Finding the share of S replaced by Se that gives CdZnS2 (P-4m2) a set band gap

The task: find the share of S replaced by Se that gives CdZnS2 (P-4m2) a band gap of 0.68 eV, within 0.03 eV. We calculate with PBE in GPAW 26.7.0. Only a fixed set of settings is available: 0, 25, 50, 75 and 100 %.

We start at 75 %. The result is 0.80 eV. This is above the target. We do not yet know the direction, so a second run at 50 % follows. It yields 1.01 eV. The linear estimate from the last two runs is about 89 %. The nearest setting we can use is 100 %. The result is 0.69 eV. The result is within the tolerance, so no further run is needed.

Here are all the runs in order.

| share replaced (%) | band gap (eV) |
|---|---|
| 75 | 0.80 |
| 50 | 1.01 |
| 100 | 0.69 |